Let's find, for Zr3Al (Cu3Au type), the pressure at which the Drude plasma energy is 3.797 eV, allowing 0.010 eV either way. The calculations are done with PBEsol in the unnamed plane-wave code. Our options for the calculation are 0, 2, 4, 6 and 8 GPa. Any answer has to be one of these.

The first run, at 8 GPa, gives 4.090 eV. Look at where we started: an end of the range, and the value was already too high. Only one direction is left, so we go to 4 GPa, which gives 3.938 eV.

Put a straight line through the last two results and it crosses the target around 0.3 GPa. The closest setting on offer is 0 GPa, which gives 3.801 eV. That is within the tolerance, so we stop.